### Which of the crystals of space group C222 has the wanted maximum zone-centre phonon frequency without LO shift

The question was which of these 11 crystals of space group C222 has a maximum zone-centre phonon frequency without LO shift of 430.40 cm⁻¹, give or take 7.00 cm⁻¹. I ran the candidates one by one with PBEsol in the unnamed plane-wave code. Earlier calculations give the bulk modulus for each candidate:

```
candidate   bulk modulus (GPa)
CoAuSn8                  67.88
TaW2Ge6                 181.10
Ti2VGe6                 134.94
TiV2Si6                 175.87
TaV2Ge6                 154.84
TiTa2Si6                183.44
NbW2Si6                 218.17
V2Zn5Pt                 128.64
TiNb2Si6                176.74
Ti2VSi4Ge2              154.29
AlGa2In3P6               75.36
```

Earlier results help here. For crystals of space group C222, those with a higher bulk modulus mostly show a higher maximum zone-centre phonon frequency without LO shift. So the bulk modulus guides the search.

First up was TiTa2Si6. The result was 417.04 cm⁻¹. That falls short. A crystal with a higher bulk modulus should help, so I ran NbW2Si6, whose bulk modulus is 218.17 GPa. It gave 429.05 cm⁻¹. This one fits, so I stopped here.